Which of these 11 crystals that contain zinc has a band gap of 4.205 eV, within 0.090 eV? To find out, we calculate the band gap candidate by candidate, with LDA in SIESTA. We already know the mean atomic mass of each crystal, and the table gives these values.

```
candidate           mean atomic mass (u)
ZnCu2GeSe4 (I-42m)                 72.62
NaZnF3 (Pnma)                      29.07
MgZn6CdO8 (Cm)                     41.06
SrZn2P2 (P-3m1)                    56.07
CdZnS2 (P6_3mc)                    60.48
Zn4TeS3 (Cm)                       60.66
Mg2ZnCdS4 (Pm)                     44.33
Zn4CdSe2S3 (R3m)                   62.81
NaZnHBr2 (Pmmm)                    49.84
V3ZnCu3Pd (P4mm)                   64.41
Zn3P2 (Pn-3m)                      51.62
```

Earlier results for crystals that contain zinc show that those with a higher mean atomic mass mostly have a smaller band gap. We use this to guide the choice of candidates.

We start the search with CdZnS2 and obtain 1.444 eV. This is too low, so we turn to a crystal with a lower mean atomic mass: MgZn6CdO8, whose mean atomic mass is 41.06 u. It gives 0.992 eV. For MgZn6CdO8, the value went the wrong way, contrary to the rule of thumb. The mean atomic mass evidently does not decide everything, and the search goes on. Since the value is too low, the next candidate should have a lower mean atomic mass. We take NaZnF3, with 29.07 u, which gives 4.158 eV. The result lies within the tolerance, which makes this the crystal sought. No further candidates need to be checked.